Which of 16 crystals of space group P2/m has a formation energy of -1.913 eV/atom, to within 0.080 eV/atom? The formation energy is calculated with SevenNet-0+D3(BJ) in SevenNet, one candidate at a time.

Earlier calculations give the mean nearest-neighbour distance of each candidate, as listed below.

| candidate | mean nearest-neighbour distance (Å) |
|---|---|
| Bi4Te4SeS | 3.027 |
| Mg4ZnCdO6 | 2.121 |
| NaMgHCl2 | 2.318 |
| Y4AlGaIn4N10 | 2.289 |
| AlInCu2O4 | 1.898 |
| Nb2O5 | 1.938 |
| BaSrTl4O4 | 2.593 |
| NaMgHBr2 | 2.445 |
| MgZn2O3 | 2.127 |
| ZrPtSe4 | 2.569 |
| Li6LaYP4 | 2.541 |
| TaSbF8 | 1.960 |
| Ga4TeSe3 | 2.474 |
| Hf3TiS8 | 2.489 |
| CaMgCd2Cl8 | 2.610 |
| ZrHf2TiS8 | 2.495 |

Among crystals of space group P2/m, a larger mean nearest-neighbour distance has mostly gone with a higher formation energy in earlier results. The search uses this as a guide, within crystals of space group P2/m.

1. The first candidate is ZrHf2TiS8, with a formation energy of -1.584 eV/atom.
2. Above the target, so the search moves to a smaller mean nearest-neighbour distance. NaMgHCl2, with 2.318 Å, gives -1.414 eV/atom.
3. The result for NaMgHCl2 moved away from the target, against the rule of thumb. So mean nearest-neighbour distance is not all that counts. The search continues. Since the value is too high, Mg4ZnCdO6 is chosen for its smaller mean nearest-neighbour distance of 2.121 Å. Its result is -2.291 eV/atom.
4. On a linear estimate the target needs a mean nearest-neighbour distance of about 2.206 Å. Among the remaining candidates, MgZn2O3 is closest at 2.127 Å. Its result is -1.889 eV/atom.

Having found the crystal that meets the target, the search stops after four runs.